Locating a given surface energy among films with (10-10) faces

A search was made among 10 films with (10-10) faces for a surface energy of 2.613 J/m², within 0.100 J/m², with each candidate calculated in turn using MACE-MPA-0 in MACE. The table below gives the mean nearest-neighbour distance of every candidate, as known from previous calculations.

```
candidate       crystal structure    film  mean nearest-neighbour distance (Å)
RhB(10-10)              NiAs type  11.6 Å                               2.0655
CdPbTe2(10-10)               R-3m   3.9 Å                               2.8824
CoSn(10-10)                P6/mmm  10.7 Å                               2.5489
Ti2CrN3(10-10)              P-3m1   7.7 Å                               1.9517
HfTiN2(10-10)               P-3m1  10.7 Å                               2.1339
TiCoSi(10-10)               P-62m  10.3 Å                               2.4075
NaNbS2(10-10)            P6_3/mmc   8.9 Å                               2.5595
LaZnNi(10-10)               P-62m  12.3 Å                               2.7018
Sn3Se2S(10-10)              P-3m1  10.8 Å                               2.7926
ZrTa2C3(10-10)              P-3m1  11.0 Å                               2.1513
```

Earlier work on films with (10-10) faces had shown a general tendency for a larger mean nearest-neighbour distance to accompany a lower surface energy, and the search followed this tendency.

NaNbS2(10-10) was calculated first, and its surface energy was found to be 0.937 J/m². The value lay below the target, so the search moved to a smaller mean nearest-neighbour distance. For RhB(10-10), with 2.0655 Å, the calculation gave 2.619 J/m². The crystal was therefore the one sought, and the search concluded.